The surface energy of Li2HCl (R-3m) as a function of thickness of a film with (11-20) faces

The aim is to find the thickness of a film with (11-20) faces at which the surface energy of Li2HCl (R-3m) reaches 0.469 J/m², within 0.005 J/m². This is determined by a series of PET-OMat-S+D3(BJ) calculations in UPET. Calculations are available only at the following settings: 5, 8.3, 11.6 and 15 Å.

Starting at 5 Å, one obtains 0.566 J/m². The initial calculation was made at an extreme setting and produced a value above the target. This leaves only settings on one side, and the search proceeds to 11.6 Å, for which the result is 0.484 J/m². The last step moved in the right direction but not far enough. The next run is therefore made further on, at 15 Å, and gives 0.471 J/m². The target of 0.469 J/m² is thereby met within the tolerance, and the search stops here.